Finding the pressure that gives Ti6Nb2Si7Ge (Pmmm) a target density

At which pressure does the density of Ti6Nb2Si7Ge (Pmmm) reach 5.15 g/cm³, within 0.01 g/cm³? Calculations with PET-MAD-S 1.6 in UPET answer this. Runs are possible at 0, 2, 4 and 6 GPa and at no other setting.

A first run is made at 6 GPa, and it gives 5.38 g/cm³. The value so far is too high. Since pressure raises the density, the next setting to try is 4 GPa, which gives 5.30 g/cm³. From a straight line through the two latest points, the target should be near 0.3 GPa. At 0 GPa, the nearest possible setting, we get 5.15 g/cm³. This is within the tolerance of the target, so the search ends here.